## In-plane stress of SnO (Pmn2_1) as a function of biaxial strain in the (001) plane

For SnO (Pmn2_1), the biaxial strain in the (001) plane is sought at which the in-plane stress equals 0.573 GPa, with a tolerance of 0.100 GPa. The values are obtained from calculations with rVV10 in the unnamed plane-wave code. The set of permitted settings comprises -2, -1, +1 and +2 % and nothing beyond these.

The first run, at -2 %, gives -1.061 GPa. It is known that more stretching needs more tensile stress. As the value at this stage is too low, the search proceeds to +1 %, which gives 0.523 GPa. This value lies within the tolerance, and the search concludes.